Target bulk modulus for GaCuO2 (R-3m): search over share of Ga replaced by Sc

At which share of Ga replaced by Sc does the bulk modulus of GaCuO2 (R-3m) reach 153.28 GPa, within 1.00 GPa? We answer this with PET-OMAD-S calculations in UPET. The setting can take the values 0, 33.3, 66.7 and 100 %, and runs at intermediate settings are not possible.

We start at 66.7 % and obtain 148.72 GPa. The first value is too low, and one point gives no direction. The run at 0 % returns 162.34 GPa. Drawing a straight line through the last two points gives about 44 %. The nearest setting we can use, 33.3 %, yields 153.93 GPa. The result is close enough to 153.28 GPa, and no further runs are needed.